# Searching crystals that contain cadmium for a target minimum direct gap

Target: a minimum direct gap of 0.928 eV ± 0.060 eV, among 11 crystals that contain cadmium. Each minimum direct gap is calculated individually with HSE06 in VASP. The crystal structures were relaxed beforehand with r2SCAN.

The mean atomic mass of each candidate is already known:

```json
[
  {"candidate": "MgCdHgSe3", "structure": "P3m1", "mean atomic mass (u)": 95.7},
  {"candidate": "Be5CdTe6", "structure": "P31m", "mean atomic mass (u)": 76.9},
  {"candidate": "Cd2HgTe3", "structure": "Imm2", "mean atomic mass (u)": 134.7},
  {"candidate": "Cd2HgSeS2", "structure": "Imm2", "mean atomic mass (u)": 94.8},
  {"candidate": "Cd2HgS3", "structure": "P3m1", "mean atomic mass (u)": 86.9},
  {"candidate": "Zn3CdTe4", "structure": "Pmm2", "mean atomic mass (u)": 102.4},
  {"candidate": "ZnCd2Te3", "structure": "Imm2", "mean atomic mass (u)": 112.2},
  {"candidate": "ZnCdHgSe3", "structure": "Imm2", "mean atomic mass (u)": 102.5},
  {"candidate": "MgCdO2", "structure": "I-42d", "mean atomic mass (u)": 42.2},
  {"candidate": "Cd5Te4S", "structure": "R3m", "mean atomic mass (u)": 110.5},
  {"candidate": "CdSiAs2", "structure": "I-42d", "mean atomic mass (u)": 72.6}
]
```

Earlier results for crystals that contain cadmium show that those with a higher mean atomic mass mostly have a smaller minimum direct gap. This guides the choice of the next candidate.

We start with Be5CdTe6. Its minimum direct gap comes out as 3.132 eV. Since the value is too high, we choose Cd2HgTe3, whose mean atomic mass is higher at 134.7 u. The result is 0.943 eV. It is the crystal that was looked for, found after two runs.